Pressure as a handle on the lattice parameter c of Al2Cu2Ag2Au3 (P3m1)

The question is at which pressure the lattice parameter c of Al2Cu2Ag2Au3 (P3m1) reaches 8.12 Å, within 0.01 Å. I answered it with PBEsol calculations in VASP 6.6.1. We can only run at 0, 1.5, 3, 4.5 and 6 GPa, which means the closest match among those is the best we can report.

I started at 0 GPa and got 8.22 Å. The value so far is too high. Since pressure usually shortens the lattice parameters, the next setting to try is 1.5 GPa, which gave 8.18 Å. Still not there, though the change went the right way. The next run, at 3 GPa, gives 8.15 Å. Going by a straight line through the previous two points, the target should be near 4.5 GPa. At 4.5 GPa, the nearest setting on offer, the result is 8.12 Å. Good enough, as it's inside the tolerance, and the search ends there.